The aim is a band gap of 1.67 eV (tolerance 0.01 eV) for Li3PSe2S2 (Fmm2), to be reached by adjusting the strain along [001] under uniaxial stress. All runs are carried out with ABINIT at the PBE level. The available settings are restricted to -4.5, -3, -1.5 and 0 %.

The search is begun at 0 %, where 1.79 eV is found. At the outermost setting used in the first run, the value came out too high, which leaves only the settings on one side. Of these, −1.5 % is taken next and gives 1.73 eV. On a straight line through the last two results the target lies near −3.0 %. This is approximated by −3 %, which gives 1.67 eV. The result agrees with the target, 1.67 eV, to within the tolerance. The search is therefore stopped.